Search among crystals of space group Pmm2 that contain nitrogen for a specified mean nearest-neighbour distance

To find which of 11 crystals of space group Pmm2 that contain nitrogen reaches a mean nearest-neighbour distance of 1.7764 Å (within 0.0200 Å), candidates were run one by one with PET-MAD-S 1.6 in UPET. Already available for all candidates is the mean atomic mass, shown below.

```
candidate    mean atomic mass (u)
NbMo3C2N2                   54.10
AlGaPN                      35.42
VWCN                        65.20
TiWCN                       64.43
TaWCN                       97.70
NbWCN                       75.69
Al3Ga3As2N4                 41.33
MgGa2GeN4                   36.55
BSi2N                       20.25
GaIn3Sb3N                   99.18
GaIn3As2N2                  74.01
```

As earlier results for crystals of space group Pmm2 that contain nitrogen show, a higher mean atomic mass usually means a larger mean nearest-neighbour distance. Candidates are chosen with this in mind.

A first calculation for GaIn3Sb3N returns 2.5656 Å. The value is above target. A lower mean atomic mass should help, so BSi2N (mean atomic mass 20.25 u) was run next and gives 1.7881 Å. Target of 1.7764 Å met. This crystal is the one the search was after.